This entry searches 14 crystals that contain sulfur for a band gap of 9.05 eV. A deviation of 0.10 eV is accepted. Each candidate is calculated in turn with HSE06@PBE in GPAW 26.7.0. Before these calculations, all structures were relaxed with PBEsol.

Already known for all candidates is the mean atomic mass. It appears in the table.

```
candidate,structure,mean atomic mass (u)
Zn3CdTeS3,P3m1,66.5
Cd4SeS3,P-43m,78.1
Cs2S3N2O3,Pm,43.8
LuAgS2,I4_1/amd,86.7
ZrSnS3,R3m,61.2
Mg4Zn2CdHgS8,Cm,49.8
SrC2S2N2,C2/c,29.1
BeSO4,I-4,17.5
RuSO,Pmn2_1,49.7
Zn2SeS,I-42m,60.4
SiGeSnS6,P2,45.8
Ga2In2SeS3,Pm,68.0
MgHg2PbS4,P3m1,95.1
Sr3Nb4Pb3S16,C2/m,68.0
```

Among crystals that contain sulfur, a higher mean atomic mass mostly goes with a smaller band gap. This rule comes from earlier results. It is used to pick the next candidate. The calculation for SrC2S2N2 comes first. Its band gap is 4.91 eV. The value is too low. The search moves to a lower mean atomic mass. For BeSO4, with 17.5 u, the result is 9.07 eV. This is the crystal sought. The search stops after two runs.